To find the biaxial strain in the (0001) plane that brings the volume per atom of Y2GeSb2Te7 (P3m1) to 29.42 Å³, within a tolerance of 0.10 Å³, a sequence of LDA calculations was run with CP2K 2026.2. Only the settings -3, -1.5, 0, +1.5 and +3 % are accessible to the calculations, which restricts the comparison to these points.

At 0 %, the initial calculation yields 30.50 Å³. The result so far was too high, and since stretching a crystal usually gives it more volume, the next run used −1.5 %, which gave 29.93 Å³. On a linear estimate the target lies at about −2.8 %, and at −3 %, the nearest setting available, one obtains 29.35 Å³. This value is within the tolerance of the target, so no further runs were needed, and the search was complete after three runs.

The following table gathers all of the runs just described, kept in their original sequence.

| strain (%) | volume per atom (Å³) |
|---|---|
| 0 | 30.50 |
| −1.5 | 29.93 |
| −3 | 29.35 |